# Screening of crystals of three elements for a target band gap

The target is a band gap of 7.4 eV, with a tolerance of 0.2 eV, and the candidates are 14 crystals of three elements. Their band gap is calculated individually with HSE06 in VASP. All calculations use structures relaxed beforehand with PBE.

For all candidates the mean atomic mass is available in advance. It is listed below.

```
candidate  structure  mean atomic mass (u)
AlGa3O6           R3                  33.2
HfTi3O8         C2/m                  37.5
Cd3Te2S        I-4m2                 104.1
In3AsP2       C222_1                  80.2
SiCO4          P-6m2                  17.3
ScAlBi2          R3m                 122.5
Mg3ZnO4         C2/c                  25.3
HfGe3O8         Immm                  43.7
NaLiTe2     P6_3/mmc                  71.3
TiWO4           Cmmm                  49.3
TaNbP2            C2                  84.0
Mg2SeS          Ima2                  39.9
Be4TeS7        F-43m                  32.3
Sc2InN3       I4/mmm                  41.1
```

In earlier results for crystals of three elements, the mean atomic mass and the band gap mostly move in opposite directions, a higher mean atomic mass corresponding to a smaller band gap. This trend directs the search.

The search begins with Sc2InN3. Its band gap is 1.6 eV. The result falls short of the target. The next candidate is therefore SiCO4, whose mean atomic mass is lower at 17.3 u. Its result is 7.4 eV. With this result the search among the crystals is complete, after two runs.